The aim of this part is to find the strain along [010] under uniaxial stress at which the mean nearest-neighbour distance of CaYAl8 (Cmmm) reaches 2.6891 Å, to within 0.0009 Å, using PET-OMAD-S calculations in UPET. Only the settings -1.2, 0, +1.2 and +2.4 % were available for the runs.

At 0 %, the first calculation gives 2.6944 Å.

Physics gives a clear hint here: stretching a crystal usually moves its atoms apart. With the value too high, the next setting to try was -1.2 %, and it produced 2.6886 Å.

This meets the target of 2.6891 Å within the tolerance, which brought the search to an end.

From interpolation between the runs, the setting that gives exactly 2.6891 Å is about -1.10 %.